**Density of InP (zinc blende) versus strain along [111] under uniaxial stress: search for a target value**

Runs with PBEsol in Quantum ESPRESSO determine at which strain along [111] under uniaxial stress the density of InP (zinc blende) comes to 4.829 g/cm³, within 0.005 g/cm³. Runs can be made at -2, -1, 0, +1 and +2 % and at no other settings.

Starting at 0 %, the result is 4.779 g/cm³. Because stretching a crystal usually lowers its density, a value that is too low points to the next setting, -2 %. It gives 4.829 g/cm³. The target of 4.829 g/cm³ is reached at -2 %, with 4.829 g/cm³, after two runs.